Calculations with PET-MAD-S 1.6, run in UPET, are used here to find the share of S replaced by Se that brings the lattice parameter a of ZrSnS4 (single layer) to 3.6827 Å within 0.0060 Å. Not every setting is open to calculation. Runs can be carried out at 0, 12.5, 62.5, 75 and 100 % only.

A first calculation is made at 12.5 %. It returns 3.6978 Å. Too high, then. To learn which way the value moves, a second calculation at 0 % follows, and it yields 3.6839 Å. Close enough: the search is complete.